The electron affinity as a selection criterion for films with (11-20) faces

Out of 12 films with (11-20) faces we seek one whose electron affinity is 3.600 eV to within 0.030 eV, computing the electron affinity for one candidate at a time with r2SCAN+D3(BJ) in GPAW. The structures used here had been relaxed beforehand with a different method, PBE. For each candidate, the table lists the band gap obtained in earlier calculations.

```
candidate	crystal structure	film	band gap (eV)
GaAlN2(11-20)	P3m1	9.5 Å	2.72
Cd2AsCl(11-20)	P3m1	4.5 Å	2.10
GaInAs2(11-20)	P3m1	8.4 Å	1.44
Al5Ga5Sb4As6(11-20)	–	10 Å, Sb at the surface	0.65
Al5Ga5As6P4(11-20)	–	10 Å, P at the surface	1.15
LiGaSe2(11-20)	R3m	4.1 Å	3.02
Ga4BiSbP2(11-20)	–	8 Å, Bi at the surface	1.20
GaInAsP(11-20)	P3m1	6.2 Å	1.32
AlH3(11-20)	R-3c	6.7 Å	2.80
ZnCdTe2(11-20)	R3m	9.0 Å	1.95
Ga2S3(11-20)	R-3c	9.3 Å	1.02
AlB2AsP2(11-20)	P3m1	3.5 Å	1.80
```

The choice of candidates is guided by a trend seen in earlier results for films with (11-20) faces: where the band gap is larger, the electron affinity is mostly smaller. Candidate 1 is AlB2AsP2(11-20), giving 4.064 eV. The value is too high. We move to a larger band gap and take Cd2AsCl(11-20) (2.10 eV), which gives 3.606 eV. This crystal is the one that was looked for, so the search ends here.